# Finding the pressure that gives GaAlP2 (P3m1) the wanted minimum direct gap

Using G0W0@PBE in VASP 6.6.1, we look for the pressure at which GaAlP2 (P3m1) reaches a minimum direct gap of 2.595 eV, allowing 0.020 eV either way. All geometries were relaxed with r2SCAN beforehand. The available settings are 0, 2, 4, 6 and 8 GPa, and no others can be run.

We start at 0 GPa and get 2.550 eV.

With the first run at one end of the range and its value too low, the remaining choices all lie on one side. Running 4 GPa gives 2.702 eV.

The last two runs, joined by a straight line, point to about 1.2 GPa. So we take 2 GPa, the closest available setting, which gives 2.630 eV.

This search finishes without a setting inside the tolerance. The closest result is 2.630 eV, from 2 GPa. The target of 2.595 eV falls between the results of the neighbouring settings 0 GPa and 2 GPa, and a straight-line estimate places it near 1.1 GPa.